## Screening films with (10-10) faces by ionisation energy

Which of 12 films with (10-10) faces has an ionisation energy of 5.85 eV, to within 0.09 eV? The ionisation energy is calculated for one candidate at a time, with r2SCAN in the unnamed plane-wave code. Earlier calculations have already provided the band gap for all the candidates, which are listed here.

```
candidate          crystal structure             film  band gap (eV)
MgZn3Cd2O6(10-10)               P31m           10.2 Å           1.51
AcN(10-10)                  wurtzite           11.0 Å           0.28
AlN(10-10)                  wurtzite            8.1 Å           3.08
Mg3Zn2CdO6(10-10)               P31m           14.9 Å           2.08
SiSn(10-10)                 wurtzite  7.3 Å, H-capped           1.19
ZnSnF6(10-10)                    R-3            7.6 Å           3.00
Mg2Zn3CdO6(10-10)               P31m            5.0 Å           2.28
LiAgCl2(10-10)                  R-3m            8.6 Å           2.43
CsIBr2(10-10)                   R-3m            7.4 Å           2.11
Mg2SnS3(10-10)                 P-3m1            6.6 Å           2.62
CdS(10-10)                  wurtzite           14.6 Å           1.79
H4NF(10-10)                   P6_3mc            7.5 Å           6.41
```

Previous work on films with (10-10) faces shows that a larger band gap mostly comes with a higher ionisation energy, which gives us a sensible order in which to try the candidates. First, H4NF(10-10) is calculated, giving an ionisation energy of 7.07 eV. To bring the value down, we pick a crystal with a smaller band gap: AlN(10-10), at 3.08 eV. This gives 5.79 eV. This crystal meets the requirement, so no further candidates need to be checked.